Calculations with rev-vdW-DF2, performed in VASP, are used to determine the biaxial strain in the (0001) plane at which the minimum direct gap of TiPbCl6 (R3) equals 2.041 eV to within 0.005 eV. Within this study, a crystal can be evaluated at 0, +1, +2 and +3 % only.

Starting at +3 %, one obtains 2.081 eV. The first run lay at the limit of the available settings, and its value is too high. Of the settings left, +1 % is taken next. The result is 2.026 eV. A linear estimate from the last two runs places the target near +1.5 %. The closest setting available is +2 %, which yields 2.052 eV. The adjacent settings +1 % and +2 % enclose the target of 2.041 eV between their results, and no further setting lies between them. Neither result is within the tolerance. The closest result is that of +2 %, 2.052 eV, and a straight line between the two reaches the target near +1.6 %.